## Candidates among crystals with the Heusler structure that contain palladium for a wanted maximum zone-centre phonon frequency without LO shift

The question was which of these 12 crystals with the Heusler structure that contain palladium has a maximum zone-centre phonon frequency without LO shift of 285.0 cm⁻¹, give or take 8.0 cm⁻¹. I ran the candidates one by one with MACE-MPA-0 in MACE. The mean atomic mass is already known for every candidate. Here it is:

| candidate | mean atomic mass (u) |
|---|---|
| FePd2Rh | 92.90 |
| AgPd2Sn | 109.86 |
| FePd2Pt | 115.94 |
| Au2PdSn | 154.77 |
| LiGa2Pd | 63.20 |
| Ga2AuPd | 110.71 |
| FePd2Ir | 115.23 |
| AuPd2Sn | 132.13 |
| NiPd2Sn | 97.56 |
| Ni2PdSn | 85.63 |
| LiAl2Pd | 41.83 |
| LiPdSn2 | 87.69 |

Earlier results for crystals with the Heusler structure that contain palladium show that those with a higher mean atomic mass mostly have a lower maximum zone-centre phonon frequency without LO shift. I used that to pick the next candidate.

First up was Au2PdSn. The result was 119.6 cm⁻¹. That is too low, so I picked a crystal with a lower mean atomic mass: NiPd2Sn, at 97.56 u. It gave 175.8 cm⁻¹. The result was below the target. So I went to a lower mean atomic mass and chose LiGa2Pd (63.20 u). That gave 323.4 cm⁻¹. A straight line through the last two results puts the target at a mean atomic mass of about 72.14 u. Of those left, Ni2PdSn comes nearest, at 85.63 u. It gave 181.6 cm⁻¹. The search came up empty after four runs. For a target of 285.0 cm⁻¹, the results and the search rule say the mean atomic mass should lie between 63.20 u and 85.63 u. No untried candidate does. LiGa2Pd was the closest, at 323.4 cm⁻¹.